At which biaxial strain in the (0001) plane does the mean nearest-neighbour distance of WMoTe2Se2 (P-6m2) reach 2.6366 Å, within 0.0005 Å? This is answered with PBE+D3(BJ) calculations in VASP. The available settings are -0.5, 0, +0.5 and +1 %. Runs at other values are not possible.

We start at 0 % and obtain 2.6301 Å. Current value: too low. Because stretching a crystal usually moves its atoms apart, the search moves toward +1 %. Result: 2.6363 Å. With this, the target 2.6366 Å is met within the tolerance. The search is complete.